Matching a bulk modulus specification within crystals that contain magnesium

Target: a bulk modulus of 171.7 GPa, within 5.0 GPa, among 11 crystals that contain magnesium. Each candidate is calculated in turn with MACE-MPA-0 in MACE 0.3.16.

For each candidate, the formation energy is already known from earlier calculations:

```
candidate,formation energy (eV/atom)
MgSnSeC (R3m),0.2777
Mg5HgSe5S (Cm),-1.1016
MgInAgSe3 (Cm),-0.6945
Mg4Ta2S9 (P-3c1),-1.1146
MgAl4CdO8 (F-43m),-2.8333
MgZrO3 (R-3),-3.2052
Mg3CO (Cmme),-0.5567
Mg2ZnCdS4 (Cm),-1.0666
MgHg3S2O2 (P3m1),-0.6021
Ca2MgGe2Pb (P-4m2),-0.2515
MgGeO3 (R32),-2.2246
```

Guided by earlier results for crystals that contain magnesium, where a higher formation energy mostly came with a lower bulk modulus, the search picks candidates accordingly. First up is MgSnSeC, at 53.8 GPa. With the result too low, the search moves to MgGeO3, whose formation energy is −2.2246 eV/atom, a lower value. It yields 164.9 GPa. That is too low, so a crystal with a lower formation energy is next: MgAl4CdO8, with a formation energy of −2.8333 eV/atom. It gives 175.1 GPa. The crystal meets the requirement, so no further candidates are checked. Total: three runs.